Goal: among 14 crystals of space group I4mm, find one with a formation energy of -1.24 eV/atom, within 0.06 eV/atom. Formation energy is calculated one candidate at a time with PBEsol in Quantum ESPRESSO 7.5. For each candidate, mean nearest-neighbour distance is already known from earlier calculations:

| candidate | mean nearest-neighbour distance (Å) |
|---|---|
| YSc2Al2N5 | 2.082 |
| In2AgSn2 | 3.100 |
| YScInN3 | 2.251 |
| Ca4BiSbO | 2.684 |
| In2Ni3Au | 2.519 |
| YScBN3 | 1.661 |
| TaSbO5 | 1.902 |
| AlCoNi | 2.437 |
| AlCuPtRu2 | 2.544 |
| V3W2MoSi3 | 2.594 |
| HfGeN2O | 1.894 |
| YAlGaN3 | 2.009 |
| NbW2Si5Ge | 2.620 |
| Pb3TeSeS | 2.937 |

Earlier results for crystals of space group I4mm show that a larger mean nearest-neighbour distance mostly comes with a higher formation energy. This guides the choice of candidate. Starting with TaSbO5, the formation energy comes out as -1.90 eV/atom. The result is below target, so YScInN3, with a larger mean nearest-neighbour distance of 2.251 Å, is next. It gives -1.22 eV/atom. This crystal meets the target within tolerance. The search stops here.